The question is at which pressure the volume per atom of AlIr (CsCl type) reaches 12.98 Å³, within 0.04 Å³. Calculations with revTPSS in VASP 6.6.1 answer it. Values can be obtained at 0, 4, 8, 12 and 16 GPa, but not in between.

The first run, at 16 GPa, gives 12.63 Å³. So far the value is too low. It is known that pressure lowers the volume per atom. The search therefore moves to 12 GPa, which gives 12.79 Å³. A straight line through the last two points crosses the target at about 7.2 GPa. The run at 8 GPa, the nearest setting, gives 12.97 Å³. With this, the target is reached. Three runs were needed in total.